At which share of Ge replaced by C does the Young's modulus of Si7Ge8Sn (F-43m) reach 398.6 GPa, within 10.0 GPa? Calculations with LDA in the unnamed code answer this. Only the settings 0, 12.5, 62.5, 87.5 and 100 % are available for a run, and the search stays within them.

At 0 %, the first calculation yields 132.9 GPa. The search starts at the end of the available range, but the value there is too low. As a result, every remaining candidate lies on one side, and 12.5 % comes next. It yields 135.2 GPa. Still not far enough, so the search moves further to 62.5 %, which gives 199.0 GPa.

The direction is right, the step too small. At 87.5 %, further along, we obtain 301.6 GPa. The last step goes the right way but not far enough, so we move on to 100 %. It gives 401.6 GPa. That is close enough to the target of 398.6 GPa, and the search ends here.